# Maximum zone-centre phonon frequency without LO shift across crystals that contain nitrogen: looking for a match

I want to find which of 12 crystals that contain nitrogen has a maximum zone-centre phonon frequency without LO shift of 609 cm⁻¹, within 10 cm⁻¹. I calculate the maximum zone-centre phonon frequency without LO shift for one candidate at a time with PBE in the unnamed plane-wave code.

Listing the mean nearest-neighbour distance of each candidate, taken from calculations done before:

| candidate | structure | mean nearest-neighbour distance (Å) |
|---|---|---|
| VNCl | Cmmm | 2.0646 |
| Sc4In3N7 | C2/m | 2.2437 |
| Zr2Hf3N5 | R-3m | 2.2707 |
| AlGaPN | Pmm2 | 2.0842 |
| Si2PbN4 | I-42d | 1.8135 |
| NaGe2N3 | Cmc2_1 | 1.9327 |
| ZrTi2N3 | Immm | 2.1402 |
| GaIn2N3 | Imm2 | 2.0435 |
| YScAlN3 | Imm2 | 2.1676 |
| ZrNbN2 | P-6m2 | 2.2366 |
| TiNb2N3 | C2/m | 2.1437 |
| LiPbN | P4_2/mmc | 2.1535 |

I go by a trend among crystals that contain nitrogen: a larger mean nearest-neighbour distance usually comes with a lower maximum zone-centre phonon frequency without LO shift.

For Si2PbN4, the first candidate, the result is 889 cm⁻¹.

Above target. Next candidate: AlGaPN, mean nearest-neighbour distance 2.0842 Å, which is larger. It gives 549 cm⁻¹.

By a straight line through the last two points, the target lies at a mean nearest-neighbour distance of about 2.0364 Å. Of the candidates left, GaIn2N3 is closest with 2.0435 Å. It gives 591 cm⁻¹.

That falls short, so I went to a smaller mean nearest-neighbour distance with NaGe2N3 (1.9327 Å): 866 cm⁻¹.

I am closing this search without a match. Going by the results so far and the rule I used to pick candidates, the crystal I want should have a mean nearest-neighbour distance between 1.9327 Å and 2.0435 Å, but none of the untried candidates falls in that range. The closest I got, after four runs, was 591 cm⁻¹, for GaIn2N3.